The question: at which pressure does the lattice parameter a of Rb2SnBr6 (Fm-3m) reach 10.54 Å, within 0.02 Å? Calculations with LAK in VASP 6.6.1 answer it. Runs are available only at 0, 1, 2, 3 and 4 GPa.

First run: at 0 GPa, the result is 10.71 Å. So far the value is too high. We know that pressure usually shortens the lattice parameters. The search therefore moves to 1 GPa. The result is 10.54 Å. The result is close enough to 10.54 Å. The search is complete after two runs.